There are 11 crystals of three elements to choose from. We look for one with a minimum direct gap of 4.19 eV, within 0.20 eV. The minimum direct gap is calculated with LDA in CP2K, one candidate at a time. These calculations start from structures relaxed with PBE. The table below lists the candidates with their known mean atomic mass.

| candidate | mean atomic mass (u) |
|---|---|
| Na4B2O5 (C2/c) | 17.6 |
| MgZnTe2 (Pmc2_1) | 86.2 |
| Ga5As2P3 (R3m) | 59.1 |
| CaZnF4 (I4_1/a) | 30.2 |
| MgSiO3 (C2/m) | 20.1 |
| ScAl5N6 (R32) | 22.0 |
| Mg3ZnO4 (P2/m) | 25.3 |
| AlHO2 (Pnma) | 15.0 |
| ScGaN2 (P3m1) | 35.7 |
| MgZn4O5 (I-4m2) | 36.6 |
| AlCoO3 (R-3) | 26.8 |

Earlier results for crystals of three elements show a trend. Those with a higher mean atomic mass mostly have a smaller minimum direct gap. We use this to choose the next candidate.

Ga5As2P3 is calculated first. Its minimum direct gap is 0.61 eV. Too low. We move to a lower mean atomic mass and choose AlHO2 (15.0 u). The result is 5.42 eV. Draw a straight line through the last two points. It meets the target at a mean atomic mass of about 26.3 u. We take AlCoO3, with 26.8 u, which gives 1.01 eV. A linear estimate from the last two results points to a mean atomic mass near 18.3 u. The closest remaining candidate is Na4B2O5 (17.6 u). The result is 3.47 eV. Look at the range of mean atomic mass that the search points to. It runs from 15.0 u to 17.6 u. This range follows from the results so far and from the rule that guided the search. None of the remaining candidates lies in it. Of all crystals tried in the four runs, Na4B2O5 came nearest, at 3.47 eV. So the search ends without finding the wanted crystal.